Among 9 crystals of four elements, one is sought whose mean nearest-neighbour distance lies within 0.020 Å of 2.492 Å. Candidates are calculated one after the other, using PBEsol in SIESTA 5.4.2. The mean atomic mass is available for all candidates before the search. The list follows.

| candidate | mean atomic mass (u) |
|---|---|
| NiAgPCl (R3m) | 58.25 |
| MgZnCdO3 (Imm2) | 41.68 |
| SrZr2PbO6 (Fm-3m) | 57.33 |
| Ca3CdI2N2 (Cmm2) | 64.31 |
| ScGaCu2O4 (Imm2) | 38.22 |
| AlIn3Sb2P2 (R3m) | 84.61 |
| MnFeSb2O6 (R3) | 45.03 |
| Si5Ge4Sn3C4 (Pm) | 52.19 |
| MgIn4CdO8 (F-43m) | 51.71 |

For crystals of four elements, the mean atomic mass and the mean nearest-neighbour distance mostly rise together. Earlier results show this. The choice of the next candidate follows it.

1. The first candidate is ScGaCu2O4. Its mean nearest-neighbour distance comes out at 1.891 Å.
2. Below the target. The search turns to Ca3CdI2N2, whose mean atomic mass is 64.31 u, a higher value. Its result is 2.428 Å.
3. The result is below the target. The next candidate should have a higher mean atomic mass. AlIn3Sb2P2, at 84.61 u, gives 2.619 Å.

Search closed without a match after three runs. The results so far and the search rule put the wanted mean atomic mass between 64.31 u and 84.61 u. No untried candidate has a mean atomic mass in that interval. The closest result was that of Ca3CdI2N2, at 2.428 Å.